Goal: a maximum zone-centre phonon frequency without LO shift of 122 cm⁻¹, within 20 cm⁻¹, among 13 crystals of space group P-6m2 that contain silver. One candidate per run, calculated with SevenNet-l3i5 in SevenNet 0.13.0.

The following volumes per atom come from earlier calculations on the candidates.

```
candidate   volume per atom (Å³)
RbIn6Ag4                  25.416
CaY6Ag                    31.424
Al3Cu3Ag2                 15.843
Li2Zn2AgAu                16.174
Al2CuAgO4                 10.841
LiAl2AgO4                 10.668
Al2AgAuO4                 11.471
Mg14AgSb                  22.382
KAgMo2C2                  16.199
CdAgN                     18.742
LiY6Ag                    28.866
AgAu2Sb                   20.247
Sr2Cd5Ag5                 24.260
```

Earlier results for crystals of space group P-6m2 that contain silver indicate that those with a larger volume per atom mostly have a lower maximum zone-centre phonon frequency without LO shift, and the search uses this.

The first candidate is AgAu2Sb, with a maximum zone-centre phonon frequency without LO shift of 148 cm⁻¹.

Too high. A candidate with a larger volume per atom is next, Sr2Cd5Ag5 (24.260 Å³), which gives 179 cm⁻¹.

Sr2Cd5Ag5 runs against the heuristic: its result lies further from the target. Other factors than volume per atom matter, so the search continues. Next, with a larger volume per atom: RbIn6Ag4 (25.416 Å³), giving 113 cm⁻¹.

This crystal is the one sought, and the search ends.